An ionisation energy of 6.2 eV, within 0.1 eV, is to be found among 11 films with (010) faces. Calculations with LDA in VASP are carried out for one candidate at a time. All calculations were performed on structures that had been relaxed with PBEsol beforehand. Values of the band gap are available from earlier calculations for all candidates and are summarised in the following table.

| candidate | crystal structure | film | band gap (eV) |
|---|---|---|---|
| Al4SbAs2P(010) | Cm | 10.2 Å | 0.6 |
| Ga2HgSe2(010) | C2/m | 9.3 Å | 0.7 |
| K2PdO2(010) | Immm | 10.5 Å | 0.1 |
| PbSO3(010) | P2_1/m | 10.6 Å | 3.0 |
| Pb3SeS2(010) | Immm | 12.0 Å | 1.0 |
| Y2Sc2InN5(010) | Immm | 9.3 Å | 0.6 |
| Li2TaNbO6(010) | Amm2 | 13.1 Å | 3.3 |
| AlIn4As2P3(010) | Cm | 8.3 Å | 1.2 |
| Hg6Te5Se(010) | Cm | 6.8 Å | 0.6 |
| Al6As5P(010) | Cm | 18.0 Å | 0.9 |
| CaAgSb(010) | Pnma | 9.1 Å | 0.3 |

Earlier results for films with (010) faces show that those with a larger band gap mostly have a higher ionisation energy. This is used to guide the choice of candidates.

1. A value of 8.0 eV results for Li2TaNbO6(010), the first candidate.
2. Since the value exceeds the target, a candidate with a smaller band gap is chosen, namely AlIn4As2P3(010) (1.2 eV). The calculation yields 5.4 eV.
3. Since the value falls short of the target, a candidate with a larger band gap is chosen, namely PbSO3(010) (3.0 eV). The calculation yields 6.5 eV.

After three runs, the search was ended without a match. On the basis of the results obtained and the rule that guided the search, the wanted crystal would be expected to have a band gap between 1.2 eV and 3.0 eV, but none of the untried candidates falls in that interval. The closest result was obtained for PbSO3(010), with 6.5 eV.